This search asks at which biaxial strain in the (0001) plane the volume per atom of GaN (wurtzite) reaches 11.846 Å³, within 0.030 Å³. PET-OMat-S calculations in UPET answer it. A run is possible at 0, +0.8, +1.6 and +2.4 %, and at no setting in between or beyond.

At +2.4 %, the first calculation yields 12.211 Å³. So far the result is too high. Because stretching a crystal usually gives it more volume, the next run uses +0.8 % and obtains 11.907 Å³.

The value moves toward the target without reaching it. We continue to 0 % and obtain 11.755 Å³. Between 0 % and +0.8 % the result passes the target of 11.846 Å³, but both values stay outside the tolerance and no further setting is available. The best result is 11.907 Å³, at +0.8 %. A straight line through the two results reaches the target at about +0.48 %.